Target: a surface energy of 1.31 J/m², within 0.04 J/m², among 16 films that contain indium. Candidates are computed one by one using PET-OMAD-S in UPET 0.3.1. Earlier calculations give the mean nearest-neighbour distance of each candidate:

```
candidate         crystal structure    film  mean nearest-neighbour distance (Å)
InAlN2(11-20)                  R-3m   7.7 Å                                 2.04
TaInO4(001)                    P2/c   5.2 Å                                 1.91
In3As2P(010)                   Imm2  12.7 Å                                 2.57
In5Sb2As3(100)                I-4m2   4.4 Å                                 2.66
InMo3Te3(0001)               P6_3/m  11.4 Å                                 2.78
GaIn2(001)                   I4/mmm  18.9 Å                                 3.07
InCd3(010)                     Immm   5.5 Å                                 2.94
AlIn4AsP4(11-20)                R3m   4.1 Å                                 2.45
MgHfIn2O6(11-20)              P-3m1   7.0 Å                                 2.03
In6SbAs5(010)                    Cm  13.1 Å                                 2.64
InBi(001)                    P4/nmm   4.9 Å                                 3.05
YInN2(110)                   P4/mmm   9.5 Å                                 2.32
SrIn2As2(11-20)            P6_3/mmc   4.3 Å                                 2.67
AlGaInAs3(010)                 Imm2   8.2 Å                                 2.48
In2PN(11-20)                    R3m   7.6 Å                                 2.22
In4CuAg(100)                   I422  10.2 Å                                 2.73
```

The choice is guided by earlier results for films that contain indium: where the mean nearest-neighbour distance is larger, the surface energy is mostly lower.

First up is GaIn2(001): 0.45 J/m².

Since the value is too low, we pick YInN2(110) with its smaller mean nearest-neighbour distance (2.32 Å) and obtain 0.94 J/m².

Too low. Next is MgHfIn2O6(11-20), with the smaller mean nearest-neighbour distance of 2.03 Å, giving 0.86 J/m².

Contrary to the rule of thumb, MgHfIn2O6(11-20) moved the result away from the target. The mean nearest-neighbour distance alone does not decide, and the search continues. Since the value is too low, we pick TaInO4(001) with its smaller mean nearest-neighbour distance (1.91 Å) and obtain 1.32 J/m².

That matches 1.31 J/m² within tolerance, and this crystal is the one looked for, found after four runs.